# Searching among crystals with the wurtzite structure for a given volume per atom

We look for a volume per atom of 6.8 Å³, within 1.0 Å³, among 11 crystals with the wurtzite structure. The candidates are calculated one after the other with PBEsol, run in the unnamed code. We start from what is known. The following table lists the mean atomic mass of each candidate.

```json
[
  {"candidate": "BAs", "mean atomic mass (u)": 42.9},
  {"candidate": "BN", "mean atomic mass (u)": 12.4},
  {"candidate": "CdTe", "mean atomic mass (u)": 120.0},
  {"candidate": "TaN", "mean atomic mass (u)": 97.5},
  {"candidate": "ZrAs", "mean atomic mass (u)": 83.1},
  {"candidate": "WP", "mean atomic mass (u)": 107.4},
  {"candidate": "CdO", "mean atomic mass (u)": 64.2},
  {"candidate": "MgTe", "mean atomic mass (u)": 76.0},
  {"candidate": "SnC", "mean atomic mass (u)": 65.4},
  {"candidate": "BP", "mean atomic mass (u)": 20.9},
  {"candidate": "BeO", "mean atomic mass (u)": 12.5}
]
```

For crystals with the wurtzite structure, earlier results suggest a pattern. Where the mean atomic mass is higher, the volume per atom is mostly larger as well. We let this guide the search. We begin with SnC. Its volume per atom comes out as 15.9 Å³. Too high. To bring the value down, we move to a lower mean atomic mass. The next candidate is BP with 20.9 u, and it gives 11.5 Å³. The value is above the target. We therefore choose BN, which has a lower mean atomic mass of 12.4 u, and obtain 5.9 Å³. That is close enough to 6.8 Å³, and the search ends with this crystal.